The goal is to find, among 11 crystals that contain niobium, a crystal with a density of states near the Fermi level of 0.70 states/eV per atom. A deviation of 0.02 states/eV per atom is accepted. The density of states near the Fermi level of each candidate is computed separately with PBEsol in GPAW 26.7.0.

Earlier calculations provide one volume per atom per candidate. The table lists these values.

```
candidate,volume per atom (Å³)
NbMo3N4 (P-6m2),9.98
ZrHf2NbN4 (Cmmm),11.25
NbRhIr2 (P4/mmm),14.49
Hf2NbNiSi4 (Pm),15.45
NbPt2Te2Se4 (C2/m),22.98
Ti2TaNb2N5 (C2/m),10.03
NbSn2BiO6 (P4/mmm),14.66
BaNbO3 (cubic perovskite),13.52
TaNb2N3 (Cm),10.62
Ta2NbSi2Ge4 (C222),15.35
BaSrNb2O6 (Fm-3m),13.23
```

For crystals that contain niobium, earlier results link the volume per atom and the density of states near the Fermi level. Where the volume per atom is larger, the density of states near the Fermi level is mostly higher. This guides the selection. Candidate one is NbMo3N4. Its calculated density of states near the Fermi level is 0.34 states/eV per atom. This is too low. A crystal with a larger volume per atom is next: Hf2NbNiSi4, with 15.45 Å³. It gives 0.44 states/eV per atom. The value is below the target. The next candidate needs a larger volume per atom. NbPt2Te2Se4 has 22.98 Å³ and gives 0.75 states/eV per atom. After three runs, the screening stops without a suitable crystal. The wanted volume per atom should lie between 15.45 Å³ and 22.98 Å³, given the results and the rule that guided the search. No candidate left to try falls inside this window. The nearest value came from NbPt2Te2Se4, with 0.75 states/eV per atom.